One candidate at a time, the Young's modulus is calculated with PET-OMat-S in UPET until one of 10 crystals that contain silver gives 78.1 GPa within 6.0 GPa.

Candidates and their formation energy from prior calculations:

| candidate | structure | formation energy (eV/atom) |
|---|---|---|
| Al7Ag | R-3m | −0.01 |
| Co9Ag | Amm2 | 0.14 |
| Al5Cu3Ag2 | C2/m | −0.12 |
| Co5Ag6Au | P3m1 | 0.25 |
| Li3GdAg4 | Im-3m | −0.14 |
| LiAg2PS4 | I-42m | −0.44 |
| Li2AgP | P6_3/mmc | −0.51 |
| TaCoAgRu | Pmmm | 0.07 |
| Cd2Cu3AgSn2Se8 | C2 | −0.36 |
| Co2CuAg | P-6m2 | 0.34 |

Among crystals that contain silver, those with a higher formation energy have mostly had a higher Young's modulus in earlier results. The choice follows this trend. The first candidate, Li3GdAg4, gives 40.9 GPa. Since the value is below the target, Al7Ag follows, with its higher formation energy of −0.01 eV/atom. It gives 72.5 GPa. That matches the target within tolerance. The search ends with this crystal.